Which of 14 crystals that contain gallium has a band gap of 1.051 eV, within 0.100 eV? The band gap is computed one candidate at a time with PBE+D2 in Quantum ESPRESSO. The structures were relaxed with PBE beforehand.

Known mean atomic mass of each candidate:

```
candidate,structure,mean atomic mass (u)
Al2GaInO6,R3,33.45
GaInSbP,P3m1,84.32
AlGaCu2O4,P2/m,35.97
GaN,NiAs type,41.87
Ga4In2Sb3As3,P3m1,91.55
ScGaO3,R-3,32.54
Al2GaAsP2,Imm2,43.43
AlGa5P6,Pm,46.79
Ga2AsP,R3m,61.34
GaIn3N4,P6_3mc,58.78
AlGaIn2Sb4,R3m,101.67
AlGaFe2F10,C2/m,28.46
AlGaIn2N4,Cm,47.80
Ga2S3,R-3c,47.13
```

Earlier results for crystals that contain gallium show that a higher mean atomic mass mostly goes with a smaller band gap, which guides the choice here.

Starting with Al2GaInO6: 2.902 eV.

Above the target. A higher mean atomic mass is tried with Ga2AsP (61.34 u), which gives 0.721 eV.

A linear estimate from the last two points gives a mean atomic mass of about 57.12 u. GaIn3N4 (58.78 u) is nearest and gives 0.000 eV.

GaIn3N4 breaks the rule of thumb and moves away from the target. The mean atomic mass isn't everything. As the value fell short of the target, AlGaCu2O4, whose mean atomic mass is lower at 35.97 u, was calculated next and gave 1.269 eV.

Linear estimate: the target sits at a mean atomic mass near 39.89 u. Of the remaining candidates, GaN (41.87 u) is closest, giving 1.090 eV.

That is the one, so no further candidates need to be checked.